Which of 11 sheets that contain selenium has an effective hole mass of 0.281 mₑ, within 0.030 mₑ? Candidates are calculated one after another with PBEsol in VASP.

Earlier calculations give the band gap of each candidate, as listed below.

| candidate | band gap (eV) |
|---|---|
| HgSbSe2S | 0.759 |
| AgBiP2Se6 | 1.407 |
| BiSbAs2Te3Se3 | 0.611 |
| In4TeSe2S | 1.289 |
| Mo2Te2SeS | 1.274 |
| AgBiAs2Se6 | 0.695 |
| Sn3TeSe5 | 0.485 |
| Pb8Te3SeS4 | 1.054 |
| Ge5SnSe3O3 | 1.470 |
| AgBiSb2Se6 | 0.485 |
| As2Se2S | 1.510 |

Among sheets that contain selenium, a larger band gap has mostly gone with a larger effective hole mass in earlier results, and the search uses this to choose.

1. AgBiAs2Se6 comes first. Its effective hole mass is 0.220 mₑ.
2. With the result too low, HgSbSe2S is chosen for its larger band gap of 0.759 eV. It returns 0.258 mₑ.

The search ends here, since this crystal meets the target of 0.281 mₑ.